The search looks for the pressure that brings the mean nearest-neighbour distance of MoB (I4_1/amd) to 2.0836 Å within 0.0008 Å, using r2SCAN calculations in the unnamed plane-wave code. The available settings are 0, 2, 4 and 6 GPa. Runs at other settings are not possible.

The first run, at 4 GPa, gives 2.0813 Å. With the value too low, the search moves toward 2 GPa because pressure usually brings the atoms closer together. That run gives 2.0852 Å. The target 2.0836 Å lies between the results for the neighbouring settings 2 GPa and 4 GPa, but neither is within the tolerance. The closest is 2 GPa, with 2.0852 Å. A straight line between the two results reaches the target at about 2.8 GPa.